# Searching crystals of space group C2 for a chosen effective electron mass

We are looking for a crystal with an effective electron mass of 0.340 mₑ, within 0.030 mₑ, among 11 crystals of space group C2. The effective electron mass of each candidate is calculated with r2SCAN in the unnamed plane-wave code, one by one. From previous calculations, the candidates have these values of band gap:

```
candidate      band gap (eV)
Al2Cu2SeS3               2.0
ZrHf2Ti4SnO16            3.4
Si3SnO8                  4.3
Al3Ga2InSb4P2            0.6
YSc4InN6                 1.1
Si6GeSnO16               4.7
Zr4Se7S                  1.9
YSc2Al2GaN6              1.5
K4TiCO6                  4.3
Li2Al2TeSe3              3.1
Li2Ga2Se3S               2.9
```

The choice is guided by a pattern seen earlier in crystals of space group C2. Those whose band gap is larger mostly have a larger effective electron mass. The first candidate is YSc2Al2GaN6, with an effective electron mass of 0.433 mₑ. That is too high, so the next pick has a smaller band gap: YSc4InN6, at 1.1 eV. It gives 0.360 mₑ. This is the crystal we were looking for.